Zn2SeS (P-4m2): finding the right biaxial strain in the (001) plane for a target volume per atom

So for Zn2SeS (P-4m2), we're looking for the biaxial strain in the (001) plane where the volume per atom comes out at 20.800 Å³, within 0.020 Å³. The runs are PBEsol, done in Quantum ESPRESSO. We can't pick any setting we like. We can run at 0, +0.75, +1.5 and +2.25 %, and only there.

Start with +2.25 %. It comes out at 21.031 Å³.

So far the value is too high. We know that stretching a crystal usually gives it more volume. So the next setting is +0.75 %. It gives 20.809 Å³.

That is inside the tolerance. We end the search after two runs.